At which share of Sb replaced by P does the lattice parameter a of GaSb (zinc blende) come to 5.4546 Å, within 0.0300 Å? The question was answered with PET-MAD-S 1.6 calculations carried out in UPET 0.3.1. Runs are available at 0, 25, 50, 75 and 100 % and at no other settings, which means the setting in question can only be one of these.

At 75 %, the first value obtained is 5.6239 Å.

As the result is too high and the direction of change is not yet known, the next run is placed at 50 %, which yields 5.7951 Å.

Drawing a straight line through the two most recent points puts the target at roughly 100 %, and the run at 100 %, the nearest available setting, yields 5.4487 Å.

This lies within the tolerance, so the search ends here after three runs.